## Finding the strain along [0001] under uniaxial stress that gives AlFeBi2O6 (R3) a target band gap

This workflow looks for the strain along [0001] under uniaxial stress that brings the band gap of AlFeBi2O6 (R3) to 2.250 eV, with a tolerance of 0.007 eV. The calculations use mBJ in VASP. The calculations start from structures that were relaxed earlier with PBEsol. No run can be made at settings other than -3, -1.5, 0, +1.5 and +3 %.

Starting at +1.5 %, the calculation returns 2.232 eV.

This is below the target, and a single run does not show which way to move, so a second run is made at 0 %. It gives 2.188 eV.

That step was in the wrong direction, so the next run is placed on the opposite side, at +3 %. It gives 2.265 eV.

The search ends without a setting inside the tolerance. Between +1.5 % and +3 %, two adjacent settings, the result passes through 2.250 eV, yet neither run is close enough. The nearer one is +3 %, giving 2.265 eV, and a linear estimate puts the target at roughly +2.3 %.

Each run mentioned above is summarised in the table that follows, in the order it was made.

| strain (%) | band gap (eV) |
|---|---|
| 1.5 | 2.232 |
| 0 | 2.188 |
| 3 | 2.265 |